Identifying a crystal with a specified substitution energy among sulfur-doped crystals that contain fluorine

This section reports on a search among 8 sulfur-doped crystals that contain fluorine for one with a substitution energy of 3.7 eV, with a tolerance of 0.1 eV. Each candidate is calculated in turn with SevenNet-0 in SevenNet 0.13.0. Earlier calculations give the following values of the change in volume per atom for the candidates.

\begin{tabular}{lrrr}
\hline
candidate & crystal structure & defect & change in volume (\%) \\
\hline
LiHF2 & R-3m & S-doped, cell of 32 atoms & 6.003 \\
SrSnF4 & R-3m & S-doped, cell of 24 atoms & 6.770 \\
CaF2 & fluorite & S-doped, cell of 48 atoms & 2.822 \\
Li6ClF5 & P2/m & S-doped, cell of 24 atoms & 4.443 \\
PbF2 & R-3m & S-doped, −3\% biaxial strain in the (111) plane, cell of 24 atoms & 5.302 \\
Ca3PbF8 & Pm-3m & S-doped, cell of 24 atoms & 5.693 \\
CaCuF4 & I4/mcm & S-doped, cell of 24 atoms & 3.526 \\
MgF2 & P4\_2/mnm & S-doped, +1.5\% biaxial strain in the (001) plane, cell of 24 atoms & 3.021 \\
\hline
\end{tabular}

For sulfur-doped crystals that contain fluorine, a larger change in volume per atom has mostly been accompanied by a lower substitution energy in earlier results. This relation is used to direct the search. The search started from S-doped Ca3PbF8, for which the calculated substitution energy is 5.6 eV. The result lies above the target. Accordingly, S-doped SrSnF4 was selected, whose change in volume per atom of 6.770 % is larger. Its calculation yielded 3.7 eV. This crystal is therefore the one sought, and the search is concluded after two runs.